In this example we search for a value of the pressure. At that value, the volume per atom of Tl3AsSe3 (R3m) should be 27.7 Å³, give or take 0.2 Å³. We use r2SCAN in VASP for every run. Keep in mind that only a few settings are available. They are 0, 1, 2 and 3 GPa.

Our starting point is 1 GPa. There the calculation gives 28.8 Å³. The current value is too high. Here the physics helps, since pressure lowers the volume per atom. The next setting is therefore 3 GPa. It gives 27.1 Å³. From the last two runs, a linear estimate gives about 2.3 GPa. The nearest available setting is 2 GPa. It yields 27.8 Å³. This is within the tolerance. So the search stops here.